### Finding the biaxial strain in the (11-20) plane at which Na2Hf3Cl8 (R3m) reaches a target band gap

To find the biaxial strain in the (11-20) plane that brings the band gap of Na2Hf3Cl8 (R3m) to 0.48 eV (tolerance 0.01 eV), we ran a series of r2SCAN calculations in VASP 6.6.1. Within this study, runs can be made at 0, +1.5, +3 and +4.5 % and at no other setting.

We started at 0 %, which gives 0.54 eV. +3 % was tried next, because the first run, made at the end of the range of settings, gave a value that was too high and left candidates on one side only. It gave 0.48 eV. No further settings were tried, as this value falls within the tolerance. The search thus required two runs.